Which of the films that contain germanium comes closest to the target work function

Using r2SCAN in VASP, we searched among 12 films that contain germanium for one whose work function is 3.8 eV, allowing a deviation of 0.1 eV, and calculated the candidates one by one.

As a starting point, the mean nearest-neighbour distance of each candidate, obtained in earlier calculations, is given in the table below.

\begin{tabular}{lrrr}
\hline
candidate & crystal structure & film & mean nearest-neighbour distance (Å) \\
\hline
VWGe4(110) & C2/m & 12.2 Å & 2.621 \\
NiPtGe2(100) & Pmn2\_1 & 5.4 Å & 2.369 \\
GeSn(100) & C2/m & 8.1 Å & 2.659 \\
TiNbGe4(110) & F222 & 6.5 Å & 2.539 \\
CoNiSi3Ge(11-20) & R3m & 3.8 Å & 2.290 \\
TiTaSi2Ge2(110) & F222 & 8.5 Å & 2.534 \\
W2MoSi4Ge2(100) & Fmm2 & 9.2 Å & 2.531 \\
ScAgGe(10-10) & P-62m & 19.7 Å & 2.692 \\
Si2GeSnC2(11-20) & P3m1 & 5.2 Å & 1.951 \\
NiPdGe2(010) & Pmc2\_1 & 18.0 Å & 2.397 \\
TiNiGe2(100) & Pmn2\_1 & 5.8 Å & 2.480 \\
NiIrSiGe(110) & Pmm2 & 4.5 Å & 2.380 \\
\hline
\end{tabular}

Since earlier work on films that contain germanium found that a larger mean nearest-neighbour distance usually accompanies a smaller work function, the candidates were chosen with this in mind. We began with W2MoSi4Ge2(100) and obtained a work function of 4.4 eV. The result was too high. We therefore chose a candidate with a larger mean nearest-neighbour distance, ScAgGe(10-10) with 2.692 Å, and obtained 3.8 eV. The search therefore stopped with this crystal as the one being looked for.